# Picking one of the crystals that contain nickel by its density

In this example we search among 9 crystals that contain nickel. The goal is a density of 9.4 g/cm³, within 0.2 g/cm³. We run SevenNet-l3i5 calculations in SevenNet, one candidate after another.

We already know the mean atomic mass of each candidate. They are shown in the table below.

| candidate | structure | mean atomic mass (u) |
|---|---|---|
| CoNiSiGe | Pmn2_1 | 54.59 |
| FeCo2Ni | P2/m | 58.10 |
| Y4Ni3PtSb4 | P-43m | 101.15 |
| Nb2NiPtSi2 | P2_1/m | 82.63 |
| NiF3 | R-3c | 28.92 |
| FeCoNi2 | Pmmm | 58.04 |
| Mn3In4Ni8Re | Pm-3m | 79.99 |
| Ni4Si3Ge | R3 | 48.96 |
| NiS | R3m | 45.38 |

Earlier results for crystals that contain nickel show a trend. Those with a higher mean atomic mass mostly have a higher density. We use this to guide our choice. Our first choice is FeCo2Ni. For it we obtain 8.6 g/cm³. The result is below what we want. We turn to Mn3In4Ni8Re, which has a higher mean atomic mass of 79.99 u. Its calculation gives 9.5 g/cm³. That is a match. The crystal meets the target of 9.4 g/cm³, and the search ends after two runs.